The aim is to find, among 13 crystals of space group C2, a crystal whose minimum direct gap is 1.31 eV to within 0.20 eV. Candidates were calculated one after another using HSE06@PBE in GPAW 26.7.0. All calculations start from structures relaxed with PBE.

The mean atomic mass is available for all candidates and is tabulated here.

```
candidate,mean atomic mass (u)
CsRbGa2S4,60.8
GaHgTeSe,119.2
Al2B3Sb5,69.5
GeO2,34.9
Si3SnO8,27.6
K6TaNbO16,31.9
K6TaNbSe16,73.8
MgGeSn2N4,48.8
CdHg5Se6,132.4
Sn3Se2O4,64.2
SiGeSn2O8,38.8
LaYNb2O8,45.1
Na4ZrCO6,24.3
```

The selection is guided by earlier results for crystals of space group C2: in these, a higher mean atomic mass mostly goes with a smaller minimum direct gap.

The first candidate is Al2B3Sb5, whose minimum direct gap comes out as 1.84 eV. To lower the result, a candidate with a higher mean atomic mass is needed. K6TaNbSe16, at 73.8 u, gives 1.82 eV. As the result exceeds the target, the search moves to a higher mean atomic mass. The next candidate, GaHgTeSe (119.2 u), yields 1.70 eV. The value lies above the target. CdHg5Se6, whose mean atomic mass is higher at 132.4 u, is therefore calculated next and gives 1.43 eV. Since the value is within the tolerance, this crystal is identified as the one sought, and no further candidates need to be examined.